Here we want to know what share of Ni replaced by Li brings the density of states near the Fermi level of MgInNi2 (I4/mmm) to 0.331 states/eV per atom, within a tolerance of 0.010 states/eV per atom. Each step is a calculation with PBEsol using VASP. You cannot pick any value you like here. Runs are possible at 0, 25, 50, 75 and 100 %, and at no other settings.

Our first try is at 100 %, and it gives 0.304 states/eV per atom.
Because we started at an extreme setting and the result was too low, there is only one direction left to go. Next comes 75 %, which gives 0.336 states/eV per atom.
We are now within the tolerance, which ends the search after two runs.
To hit 0.331 states/eV per atom exactly, interpolation between the runs points to a setting of about 78.9 %.